**Target electron affinity: a search over films that contain magnesium**

Which of 8 films that contain magnesium has an electron affinity of 2.013 eV, within 0.050 eV? The electron affinity is calculated one candidate at a time with PBE0@PBE in GPAW 26.7.0. Structures were taken from an earlier relaxation with PBE.

Earlier calculations give the band gap for each candidate. These values are listed below.

```
candidate,crystal structure,film,band gap (eV)
MgZnCd2Te4(010),Cm,6.9 Å,3.1
MgZnSeS(11-20),P3m1,10.1 Å,4.1
Mg3CdO4(010),C2/m,7.7 Å,3.0
Mg2CdO3(010),Immm,6.7 Å,3.9
MgBe3O4(010),Cm,4.3 Å,6.0
MgO(110),rock salt,12.0 Å,4.4
MgZnSe2(11-20),P3m1,8.3 Å,4.0
SrMg2N2(11-20),P-3m1,3.6 Å,2.1
```

The choice is guided by earlier results for films that contain magnesium. In these, the electron affinity is mostly smaller where the band gap is larger. We start with MgZnCd2Te4(010), which gives 3.142 eV. The result exceeds the target. We move to MgO(110), with a larger band gap of 4.4 eV, and get 2.008 eV. That is within the tolerance, so this crystal is the one sought. The search took two runs.